For Pt (fcc), the shear strain between [110] and [001] is sought at which the mean nearest-neighbour distance comes to 2.7522 Å, with a tolerance of 0.0020 Å. Each run is an r2SCAN calculation in the unnamed plane-wave code. Calculations are available only at 0, +1.2, +2.4 and +3.6 %.

A first calculation at 0 % yields 2.7862 Å.

A value that is too high at the extreme setting of the range leaves only one direction open. The search continued with +1.2 % and obtained 2.7744 Å.

A straight line through the last two runs reaches the target at about +3.5 %. The nearest available setting is +3.6 %, which gives 2.7508 Å.

This satisfies the tolerance around the target 2.7522 Å, and the search concludes after three runs.